Here the question is which of 12 crystals that contain rubidium reaches a minimum direct gap of 3.8 eV within 0.2 eV, answered by calculating one candidate at a time with PBE0@PBE in GPAW. The geometries used here come from an earlier relaxation with PBEsol.

For each candidate, the known mean atomic mass is given in the following table.

```json
[
  {"candidate": "Rb2S", "structure": "Pnma", "mean atomic mass (u)": 68},
  {"candidate": "RbNaLi2O2", "structure": "Pmn2_1", "mean atomic mass (u)": 26},
  {"candidate": "Rb2TaNbO6", "structure": "Pm", "mean atomic mass (u)": 54},
  {"candidate": "Rb2BrClO6", "structure": "Cm", "mean atomic mass (u)": 38},
  {"candidate": "RbMgF3", "structure": "P6_3/mmc", "mean atomic mass (u)": 33},
  {"candidate": "Rb3TaNb2O9", "structure": "Cm", "mean atomic mass (u)": 51},
  {"candidate": "Rb2AgPO4", "structure": "P2_1/m", "mean atomic mass (u)": 47},
  {"candidate": "RbF", "structure": "rock salt", "mean atomic mass (u)": 52},
  {"candidate": "Rb2LiRhCl6", "structure": "P-3m1", "mean atomic mass (u)": 49},
  {"candidate": "RbSO2F", "structure": "P2_1/m", "mean atomic mass (u)": 34},
  {"candidate": "Rb2TeI3Cl3", "structure": "R3m", "mean atomic mass (u)": 87},
  {"candidate": "Rb4HgP2", "structure": "R-3m", "mean atomic mass (u)": 86}
]
```

Since, for crystals that contain rubidium, a higher mean atomic mass has mostly been found together with a smaller minimum direct gap, this trend served as a guide for the choice.

For RbSO2F, the first candidate, the result is 6.5 eV.

As the value is above the target, Rb2TaNbO6 is chosen next for its higher mean atomic mass of 54 u, and it gives 5.0 eV.

The linear estimate based on the last two results is a mean atomic mass of about 70 u. Of the candidates not yet calculated, Rb2S (68 u) lies nearest and yields 3.8 eV.

Hence this crystal is the one being looked for, and no further candidates need to be examined.